### Screening crystals of three elements for a chosen value of longitudinal speed of sound

Among 11 crystals of three elements, I searched for one with a longitudinal speed of sound of 4.39 km/s, to within 0.10 km/s, calculating candidates one by one with revPBE+D3(BJ) in SIESTA. For reference, here is the volume per atom of every candidate from earlier calculations.

```
candidate  structure  volume per atom (Å³)
Cd3Se2S        I-4m2                 27.58
Rb2ICl        P4/mmm                 36.64
In4SbP3        P-43m                 27.74
Zn3Se2S        I-4m2                 21.94
In2AsP         P-4m2                 27.05
H4NF          P6_3mc                 10.21
ZnSnN2          P3m1                 13.84
Mg3Se2S        I-4m2                 24.86
In4AsP3        P-43m                 26.31
ZnSiN2          P3m1                 10.38
In4As3P        P-43m                 27.81
```

In earlier results for crystals of three elements, the volume per atom and the longitudinal speed of sound mostly move in opposite directions, with a larger volume per atom usually meaning a lower longitudinal speed of sound. This guides my choice.

Starting with Zn3Se2S, I obtain a longitudinal speed of sound of 4.54 km/s. That is too high, so I take a crystal with a larger volume per atom: Mg3Se2S, with 24.86 Å³. It gives 4.89 km/s. Mg3Se2S did not behave as the rule of thumb predicts and moved the value away from the target. I conclude that the volume per atom is not everything and continue. To bring the value down I go to a larger volume per atom: In4As3P at 27.81 Å³ gives 4.17 km/s. Drawing a straight line through the two most recent results, the target corresponds to a volume per atom of roughly 26.91 Å³. Of the candidates left, In2AsP (27.05 Å³) is nearest, and its result is 4.39 km/s. The result is close enough to 4.39 km/s, which makes this the crystal I was after.